# Tuning the lattice parameter a of MgGeN2 (Pna2_1) by share of Ge replaced by Si

Search for the share of Ge replaced by Si that brings the lattice parameter a of MgGeN2 (Pna2_1) to 5.374 Å, within 0.010 Å, using PET-OMat-S calculations in UPET. Calculations are limited to the settings 0, 25, 50, 75 and 100 %.

Starting at 50 % gives 5.432 Å. That is above the target. With only one point the direction is unclear, so a second run at 0 %, giving 5.554 Å. A straight line through the last two runs reaches the target at about 74 %. Nearest available setting is 75 %, which gives 5.371 Å. This is close enough to 5.374 Å, so the search ends here, after three runs.